Among 11 crystals of space group I-4, I looked for one with a longitudinal speed of sound of 5.050 km/s, within 0.050 km/s, calculating the longitudinal speed of sound with PBEsol in the unnamed code for one candidate at a time.

From earlier calculations, the mean nearest-neighbour distance of every candidate is already known. The values are as follows.

| candidate | mean nearest-neighbour distance (Å) |
|---|---|
| CaMgGaAgSe4 | 2.514 |
| Zn2SiGeAs4 | 2.395 |
| MgCdSi2As4 | 2.425 |
| NaCdAgSiS4 | 2.304 |
| Mg2SiGeAs4 | 2.430 |
| MgZnGaAgS4 | 2.336 |
| CdCuAgGeTe4 | 2.607 |
| HfSi4C5 | 1.915 |
| MgZnAlCuTe4 | 2.611 |
| AlGaCuAgTe4 | 2.588 |
| Zn2SiGeSb4 | 2.603 |

In earlier results for crystals of space group I-4, the mean nearest-neighbour distances and longitudinal speeds of sound mostly move in opposite directions, a larger mean nearest-neighbour distance going with a lower longitudinal speed of sound. I used this when choosing among the candidates. The first candidate was Mg2SiGeAs4, for which the longitudinal speed of sound came out as 4.909 km/s. As the value was too low, I moved to Zn2SiGeAs4, whose mean nearest-neighbour distance of 2.395 Å is smaller. It gave 5.031 km/s. This result, 5.031 km/s for Zn2SiGeAs4, is within the tolerance, so the search ended after two runs.